The target is a density of 7.499 g/cm³ for Bi2Se3 (R-3m), within 0.008 g/cm³, and the setting to find is the biaxial strain in the (0001) plane. The runs used PET-OMat-S+D3(BJ) in UPET 0.3.1. We can only run the calculations at 0, +1, +2 and +3 %.

The first run, at 0 %, gives 7.670 g/cm³.

The value so far is too high. Since stretching a crystal usually lowers its density, the next run was +2 %, which gave 7.536 g/cm³.

A straight line through the last two runs reaches the target at about +2.6 %. The nearest available setting is +3 %, which gives 7.501 g/cm³.

That is within the tolerance of the target, so the search ends here.